## Matching a wanted effective electron mass within crystals that contain selenium

The goal is a crystal with an effective electron mass of 0.51 mₑ. A deviation of up to 0.02 mₑ is accepted. There are 10 crystals that contain selenium to choose from. We calculate them one by one with r2SCAN in the unnamed code. Earlier calculations provide the band gap for each candidate, as listed in the table.

```
candidate    structure  band gap (eV)
K3NaTeSeO8        P3m1           3.62
SrAgBiSe3       P2_1/m           1.16
Mg3CdSe4         P-43m           2.62
Cd5Te2Se2S         R3m           0.52
Y4Cu4Se3SO4       I4mm           1.81
Cd2TeSe          P-4m2           0.92
Zn2BeSe2S         P3m1           2.53
Mg3ZnTe2Se2         C2           2.64
Mg3SeS2           Imm2           3.58
SnPb3Te2Se2        R3m           0.65
```

Earlier results for crystals that contain selenium show that those with a larger band gap mostly have a larger effective electron mass. This guides the choice of candidate.

First comes SnPb3Te2Se2. Its result is 0.15 mₑ.

Since the result is too low, Mg3CdSe4 comes next. Its band gap of 2.62 eV is larger. The calculation gives 0.19 mₑ.

This is too low. So a crystal with a larger band gap is next: K3NaTeSeO8, with a band gap of 3.62 eV. It gives 0.66 mₑ.

The last two results suggest, on a straight line, a band gap of about 3.30 eV. So Mg3SeS2 comes next, with 3.58 eV. It gives 0.25 mₑ.

The search aimed at 0.51 mₑ. From the results and the guiding rule, the band gap of the wanted crystal should fall between 3.58 eV and 3.62 eV. No untried candidate lies there. The value for K3NaTeSeO8, 0.66 mₑ, came closest. The search therefore ended without a result.